Search among crystals of space group P6_3/mmc for a given minimum direct gap

This search looks for a minimum direct gap of 0.33 eV, within 0.06 eV, among 11 crystals of space group P6_3/mmc. Each candidate is calculated in turn, using PW91 in SIESTA 5.4.2.

For each candidate, the volume per atom is known from earlier calculations. The table shows these values.

| candidate | volume per atom (Å³) |
|---|---|
| NaNbS2 | 18.27 |
| SnO2 | 30.59 |
| ScN | 13.56 |
| AlInO3 | 11.38 |
| SiO2 | 17.65 |
| K3P | 35.96 |
| LiNbS2 | 16.16 |
| KNbS2 | 20.55 |
| ScInO3 | 13.27 |
| GeO2 | 21.96 |
| Si | 20.84 |

The search relies on a rule for crystals of space group P6_3/mmc. From earlier results, those with a larger volume per atom mostly show a smaller minimum direct gap.

We start with GeO2. It gives 1.81 eV.

Too high. We pick a candidate with a larger volume per atom, SnO2 (30.59 Å³). The result is 0.69 eV.

A linear estimate from the last two results gives a volume per atom of about 33.36 Å³. The closest remaining candidate is K3P, at 35.96 Å³. The result is 0.35 eV.

This is the one that was looked for. The search stops after three runs.